The question is which pressure brings the effective electron mass of SiS2 (Ibam) to 0.600 mₑ within 0.020 mₑ. I calculate this with LDA in Quantum ESPRESSO. All structures come from an earlier relaxation with PBE+D3(BJ). Only the settings 0, 2, 4 and 8 GPa can be calculated here.

I start at 0 GPa, which gives 0.869 mₑ.
At the extreme setting used first, the computed value is too high. The remaining settings lie on a single side, and 4 GPa is taken next. It gives 0.596 mₑ.
That is close enough to the target of 0.600 mₑ, and the search ends here.